The aim is to find, among 14 crystals that contain silicon, one with a minimum direct gap of 4.093 eV, within a tolerance of 0.100 eV. The calculations use LDA in VASP 6.6.1 and are done one candidate at a time. The crystal structures were relaxed beforehand with a different method, r2SCAN.

The table below gives the mean atomic mass of every candidate, which is known beforehand.

```
candidate   structure  mean atomic mass (u)
Si2C3           I-4m2                  18.4
HfSiS4       I4_1/amd                  55.8
SiGeO4           Fmmm                  27.5
SiGeSn2O8        Imm2                  38.8
Si3Sn            C2/m                  50.7
HfZn2SiO6          R3                  43.3
TiSi2GeO8        Immm                  25.4
Ca2SiO4         P-3m1                  24.6
ZrSi3O8          C2/m                  25.3
K3SiF7         P4/mbm                  25.3
Zn3Si2GeP6         C2                  42.6
Cd2SiSnP4         I-4                  61.9
SiGe         wurtzite                  50.4
Rb3SiH7        P4/mbm                  26.5
```

Earlier results for crystals that contain silicon show that those with a higher mean atomic mass mostly have a smaller minimum direct gap. This guides the choice of the next candidate.

First we calculate Si3Sn, which gives 0.485 eV. Too low. Moving to a lower mean atomic mass, the search takes Ca2SiO4, at 24.6 u, which returns 4.068 eV. That matches the target of 4.093 eV, so this crystal is the one sought.